Search among crystals that contain zinc for a specified minimum direct gap

Among 9 crystals that contain zinc, the one with a minimum direct gap of 0.548 eV, within 0.050 eV, was sought. The minimum direct gap was calculated for one candidate at a time with PBEsol in GPAW.

Values of the formation energy, obtained in earlier calculations, are available for all candidates and are listed below.

\begin{tabular}{lrr}
\hline
candidate & structure & formation energy (eV/atom) \\
\hline
ZnCd2Te2S & I-4m2 & -0.451 \\
ZnCd2Te2Se & Imm2 & -0.432 \\
Mg2ZnHgTe4 & Cm & -0.532 \\
Zn2SeS & R3m & -0.737 \\
CdZnS2 & Cm & -0.724 \\
Zn3Te2S & I-4m2 & -0.495 \\
Zn3P2O8 & P2\_1/c & -1.940 \\
MgZnSeS & R3m & -1.035 \\
Ba2ZnAs2 & Ibam & -0.949 \\
\hline
\end{tabular}

Among crystals that contain zinc, a higher formation energy has been found in earlier results to go mostly with a smaller minimum direct gap, and the choice of candidates was guided accordingly.

1. The calculation for Zn3Te2S, taken first, gave 1.042 eV.
2. The target having been exceeded, ZnCd2Te2Se was chosen for its higher formation energy of -0.432 eV/atom. Its calculation gave 0.568 eV.

This crystal was therefore identified as the one sought, after two runs.